# Selecting from crystals that contain zirconium by band gap

The search covers 14 crystals that contain zirconium. Sought: a band gap of 4.64 eV within 0.20 eV, calculated with r2SCAN+D3(BJ) in the unnamed plane-wave code, one candidate per run.

Candidates and their formation energy from prior calculations:

\begin{tabular}{lr}
\hline
candidate & formation energy (eV/atom) \\
\hline
Zr3O2 (R-3c) & -2.3440 \\
ZrTeSe (P-3m1) & -1.3114 \\
Zr2Se3S (P-3m1) & -1.4731 \\
Zr3HfO8 (Pmm2) & -3.7286 \\
ZrWTe2S2 (P-6m2) & -0.8860 \\
ZrHf3Te3Se3S2 (Cm) & -1.4193 \\
ZrHf3S8 (P-3m1) & -1.8894 \\
Zr3HfO8 (P-4m2) & -3.7685 \\
ZrHf3Se3S5 (Cm) & -1.7614 \\
SrCaZrTiO6 (I-4) & -3.5378 \\
Zr3TiSe4S4 (Cm) & -1.6384 \\
Zr4AgAu (P4/mmm) & -0.2840 \\
ZrS2 (P2\_1/c) & -1.8549 \\
ZrHf2Te2S4 (C2/m) & -1.5789 \\
\hline
\end{tabular}

Among crystals that contain zirconium, those with a higher formation energy have mostly had a smaller band gap in earlier results. The choice follows this trend.

1. First run on Zr3O2: 0.00 eV.
2. A lower formation energy should raise the result. Candidate Zr3HfO8 (P-4m2) (-3.7685 eV/atom) gives 4.71 eV.

This crystal meets the target within tolerance, found after two runs. End of search.